The aim is to find the biaxial strain in the (110) plane for which SnO2 (rutile) has a band gap of 0.30 eV, to within 0.03 eV. Calculations with WC, carried out in FLEUR, serve this purpose. The calculations rest on crystal structures obtained beforehand by relaxation with PBE. Only the settings -2.4, -1.2, 0 and +1.2 % are accessible to calculation.

The first run, at 0 %, gives 0.54 eV.
As the value is too high and the direction of change is not yet known, a second run at −2.4 % is performed, with a result of 1.00 eV.
A linear estimate based on the last two results places the target near +1.3 %. The run is therefore made at +1.2 %, the closest available setting, and yields 0.31 eV.
This value lies within the tolerance, and the search concludes.